Which of 15 crystals of space group C222 has a formation energy of -3.2036 eV/atom, within 0.1000 eV/atom? Candidates are calculated one after another with LDA in VASP.

For every candidate the mean atomic mass is already available:

```
candidate     mean atomic mass (u)
Zr3HfO8                         48
WMo2Si6                         60
AgAuSn8                        125
TiGe2O6                         32
Ta4Al11Rh                       70
Al3Ga3Sb4As2                    77
Mg3Cu2Ag3                       65
Lu2FeNi3B4C2                    54
AlIn4BBi4P2                    116
CdHg2Se3                       125
NbW2Si6                         70
ZrSi2O6                         27
Ta2NbAl6                        69
Si4Ge6SnPb                      73
CdHg2Te3                       149
```

For crystals of space group C222, earlier results show that the formation energy is mostly higher where the mean atomic mass is higher. This rule guides which candidate comes next.

Starting with TiGe2O6 gives -2.3320 eV/atom.

Too high a value calls for a lower mean atomic mass. The candidate ZrSi2O6, with 27 u, is calculated next and gives -3.2277 eV/atom.

That value meets the target of -3.2036 eV/atom, so this crystal is the one looked for.